We search for the biaxial strain in the (100) plane that brings the density of CoPtRuSi6 (Imm2) to 6.72 g/cm³ within 0.01 g/cm³, using PBE in Quantum ESPRESSO 7.5. The setup permits calculations at -0.75, 0, +0.75 and +1.5 % and at no other settings.

We start at 0 % and obtain 6.66 g/cm³.

The current result is too low, and stretching a crystal usually lowers its density. The search therefore tries −0.75 % next and obtains 6.72 g/cm³. That meets the target of 6.72 g/cm³ within the tolerance, and the search stops.